At what biaxial strain in the (001) plane does the strain normal to the plane of NbAg (P4/nmm) reach -1.0 %, within 0.1 %? We answer this with PBEsol calculations in GPAW 26.7.0. Runs are limited to -1, -0.5, +0.5 and +1 %, and no intermediate settings are available.

At -1 %, the starting point, the result is 1.0 %. Physically, a crystal that is stretched in a plane usually gets thinner across it. As the value so far is too high, the next run was made with -0.5 %, which yields 0.5 %.

A linear estimate from the last two results places the target near +1.00 %. We therefore run at +1 %, the closest available setting, and obtain -1.0 %. The target value is thus reached within the tolerance, and the search ends at this point.